### Looking through crystals that contain cadmium for the right elastic constant C11

My goal was to find, among 14 crystals that contain cadmium, one whose elastic constant C11 comes to 109 GPa within 5 GPa. I ran PBEsol calculations in VASP for one candidate at a time.

Earlier calculations give the mean nearest-neighbour distance for each candidate, as follows:

```
candidate      structure  mean nearest-neighbour distance (Å)
BaCdC2O6            R-3m                                 1.56
SrCd2As2           P-3m1                                 2.80
InCdAsTe             R3m                                 2.67
ZnCdSe2             P3m1                                 2.49
Cd2HgSe3           I-4m2                                 2.64
LiCdSb            P6_3mc                                 2.88
Hf2ZnCdO6             R3                                 2.05
MgCd2Te2Se          P3m1                                 2.71
Cd2HgTe2Se          P3m1                                 2.73
Be2Cd3TeS4         I-4m2                                 2.34
Zn3CdO4              R3m                                 1.99
ZnCdTe2              R3m                                 2.68
Cd2C        antifluorite                                 2.51
CdF2            fluorite                                 2.34
```

From what we already know about crystals that contain cadmium, a lower elastic constant C11 usually comes with a larger mean nearest-neighbour distance. That guided the next pick.

1. First up was Cd2C, at 198 GPa.
2. That was too high. I tried LiCdSb next, with a mean nearest-neighbour distance of 2.88 Å, which is larger, and found 71 GPa.
3. From a linear estimate based on the last two results, the target should be near a mean nearest-neighbour distance of 2.77 Å. The closest remaining candidate is SrCd2As2, at 2.80 Å, which gave 106 GPa.

That makes this the crystal I was after, matching 109 GPa closely enough.